The runs below search 9 crystals of 5 elements for one with a shear modulus of 12 GPa, within 3 GPa. Candidates are taken in turn, and each is calculated with SevenNet-0 in SevenNet 0.13.0. Values of the mean nearest-neighbour distance for all candidates, taken from earlier calculations, appear in the following table.

| candidate | structure | mean nearest-neighbour distance (Å) |
|---|---|---|
| Sr2Pd4BiAsP2 | Amm2 | 2.66 |
| BaSrCoNiO5 | Pmmm | 2.06 |
| HfSi4Ge2SnO16 | C2 | 1.67 |
| Ga2CuAgTe3Se | P1 | 2.55 |
| HfSiGeSnO8 | Imm2 | 1.88 |
| ScAlGa4In2O12 | P1 | 1.91 |
| La2Sc4GaInN8 | Cmmm | 2.25 |
| Ba2SrCaAg4Bi4 | C2/m | 3.07 |
| Ba4Zr2SnPbO12 | I4/mmm | 2.29 |

Earlier results for crystals of 5 elements show that those with a larger mean nearest-neighbour distance mostly have a lower shear modulus, and this guided the choice of candidates.

Calculating Sr2Pd4BiAsP2 first yields a shear modulus of 16 GPa. Being above the target, this calls for a larger mean nearest-neighbour distance. The next candidate is therefore Ba2SrCaAg4Bi4, whose mean nearest-neighbour distance of 3.07 Å leads to 13 GPa. This crystal is therefore the one the search was looking for, found after two runs.